Target: a maximum zone-centre phonon frequency without LO shift of 241 cm⁻¹ for Rb2BrF (P4/mbm), within 3 cm⁻¹. The pressure is varied. Runs use PBE in the unnamed code. Runs are available only at 0, 2, 4 and 8 GPa.

First run: 2 GPa, giving 226 cm⁻¹.

Too low. A second run at 0 GPa shows which way to go. It gives 207 cm⁻¹.

A straight line through the two latest runs meets the target at about 3.6 GPa. At 4 GPa, the nearest setting, the run gives 241 cm⁻¹.

241 cm⁻¹ at 4 GPa is close enough to 241 cm⁻¹. The search ends after three runs.

The runs above are collected in the following table, oldest first.

| pressure (GPa) | max. phonon at Γ, no LO shift (cm⁻¹) |
|---|---|
| 2 | 226 |
| 0 | 207 |
| 4 | 241 |